We want to find the biaxial strain in the (100) plane at which HfTiNb2Si4 (Pm) has a volume per atom of 15.155 Å³, give or take 0.030 Å³. The runs use PBEsol in VASP. The settings available for a run are -1.5, -0.75, 0, +0.75 and +1.5 %, and nothing in between.

We start at 0 % and get 15.332 Å³. We know that stretching a crystal usually gives it more volume. With the current value too high, the workflow steps to −1.5 % and obtains 15.014 Å³. The last two results, joined by a straight line, point to about −0.83 %. Running at the nearest available setting, −0.75 %, gives 15.172 Å³. This is within the tolerance of the target, so the search stops here.

The table below lists every run described above, in the order they were carried out.

\begin{tabular}{lr}
\hline
strain (\%) & volume per atom (Å³) \\
\hline
0 & 15.332 \\
-1.5 & 15.014 \\
-0.75 & 15.172 \\
\hline
\end{tabular}